This search asks at which biaxial strain in the (0001) plane Ti3Bi (P6_3/mmc) reaches a mean nearest-neighbour distance of 2.881 Å, within 0.003 Å. UPET with PET-OMAD-S supplies the values. The available runs use -2, -1, 0, +1 and +2 %, and nothing lies in between.

A first run at 0 % returns 2.858 Å. So far the value is too low. We know that stretching a crystal usually moves its atoms apart. This points to +2 % as the next setting, and it yields 2.882 Å.

This meets the target of 2.881 Å within the tolerance, after two runs in total. An interpolation between the runs places exactly 2.881 Å at about +1.92 %.